**Which pressure gives SrRu2PbO6 (Fm-3m) the wanted mean nearest-neighbour distance**

This search looks for the pressure at which the mean nearest-neighbour distance of SrRu2PbO6 (Fm-3m) comes to 2.1193 Å, within 0.0010 Å, using PBEsol in VASP 6.6.1. Our setup supports runs at 0, 1.5, 3 and 6 GPa only.

We start at 6 GPa and obtain 2.1042 Å.

Because pressure usually brings the atoms closer together, a result that is too low points to 3 GPa as the next setting. That run gives 2.1141 Å.

The last two runs, joined by a straight line, point to roughly 1.4 GPa. At 1.5 GPa, the nearest available setting, the result is 2.1193 Å.

The result matches the target of 2.1193 Å within the tolerance, and the search stops after three runs.